Steering the mean nearest-neighbour distance of Mo2SeS3 (single layer) with the biaxial strain in its plane

Which biaxial strain in its plane puts the mean nearest-neighbour distance of Mo2SeS3 (single layer) at 2.390 Å, allowing 0.003 Å either way? Runs with Stillinger-Weber in LAMMPS provide the answer. The calculations could be run only at -2.4, -1.2, 0, +1.2 and +2.4 %.

The search begins at 0 %, which gives 2.403 Å. So far the value is too high. Physics tells us that stretching a crystal usually moves its atoms apart. That points the search toward -1.2 %. The run there gives 2.390 Å. This meets the target closely enough, and the search ends.